### Searching crystals of space group R3m that contain phosphorus for a target estimated Vickers hardness

The aim is to find, among 13 crystals of space group R3m that contain phosphorus, one whose estimated Vickers hardness is 7.44 GPa within 0.50 GPa. Candidates are done one at a time, with PET-OMat-S in UPET.

The candidates and their bulk moduli from earlier calculations are listed in the table.

```
candidate   bulk modulus (GPa)
In5Sb2As2P               43.17
Ga4SbAsP2                58.63
AlGa6P4N3                92.95
Ga5Sb2P3                 57.07
AlGa6As4P3               66.47
GaIn4Sb3P2               43.32
AlGa4P3N2                96.05
Al4SbAsP2                65.67
B2PN                    216.14
B4SbAsP2                129.45
In4SbAsP2                46.77
AlGa4P5                  76.42
AlGa3InP5                72.62
```

Among crystals of space group R3m that contain phosphorus, those with a higher bulk modulus mostly have a higher estimated Vickers hardness. Earlier results show this. The search uses it.

1. The first calculation, for B2PN, gives 28.33 GPa.
2. That is too high. The next candidate has a lower bulk modulus. It is AlGa3InP5, at 72.62 GPa, and it gives 6.58 GPa.
3. A straight line through the last two results puts the target at a bulk modulus of about 78.29 GPa. Of the candidates left, AlGa4P5 is closest, at 76.42 GPa. It gives 7.45 GPa.

This is the crystal sought. The search took three runs.